Selecting a crystal from crystals of two elements by its mean nearest-neighbour distance

Among 9 crystals of two elements, the workflow searches for one with a mean nearest-neighbour distance of 2.9246 Å within 0.0200 Å. The mean nearest-neighbour distance is obtained from PBEsol calculations in VASP, one candidate at a time. The following table gives the mean atomic mass of every candidate, which is known in advance.

\begin{tabular}{lr}
\hline
candidate & mean atomic mass (u) \\
\hline
ScTe (P6\_3/mmc) & 86.3 \\
Sn3Sb2 (Pn-3m) & 119.9 \\
CoRu2 (Fmmm) & 87.0 \\
CoAg (P4/nmm) & 83.4 \\
CaGa (Cmcm) & 54.9 \\
V3Cr (Fm-3m) & 51.2 \\
SiGe (Pnnm) & 50.4 \\
LuAu4 (I4/m) & 192.6 \\
LiIr (WC type) & 99.6 \\
\hline
\end{tabular}

Earlier results for crystals of two elements show that those with a higher mean atomic mass mostly have a larger mean nearest-neighbour distance. The next candidate is chosen with this in mind.

Starting with CaGa, the calculated mean nearest-neighbour distance is 2.8863 Å. To bring the value up, the next candidate should have a higher mean atomic mass. The choice is CoAg, at 83.4 u, which gives 2.5237 Å. Contrary to the rule of thumb, CoAg lies further from the target than the previous candidate. This shows that the mean atomic mass is not the only factor, and the search goes on. Because the value is too low, the search turns to LuAu4, which has a higher mean atomic mass (192.6 u). The calculation gives 2.9260 Å. This value matches 2.9246 Å within the tolerance, so this crystal is the one that was looked for.